The task is to find the pressure that brings the lattice parameter a of Ga4Sn3Pb (I-42m) to 7.72 Å within 0.01 Å. I use PBEsol in the unnamed plane-wave code for each run. Runs are only possible at 0, 0.5, 1 and 1.5 GPa.

The first run, at 0 GPa, gives 7.76 Å. With the value too high, I use the fact that pressure usually shortens the lattice parameters and pick 1 GPa next. This gives 7.72 Å. This satisfies the tolerance, so no further run is needed.